Locating the biaxial strain in the (0001) plane at which AlGa5As6 (R3) attains a given density

This section reports on a search for the biaxial strain in the (0001) plane at which AlGa5As6 (R3) attains a density of 4.75 g/cm³, with a tolerance of 0.01 g/cm³. All runs use GFN1-xTB in tblite 0.8.0. Calculations can be carried out only at the following settings: 0, +1.2, +2.4 and +3.6 %.

The initial run was made at +2.4 % and produced 4.66 g/cm³. The value obtained so far is too low. Since stretching a crystal usually lowers its density, the next run was made at 0 %, which gives 4.83 g/cm³.

On a straight-line estimate through the last two results, the target lies at about +1.1 %. The next run was therefore made at +1.2 %, the nearest possible setting, and gave 4.74 g/cm³. The search is therefore complete, having required three runs in total.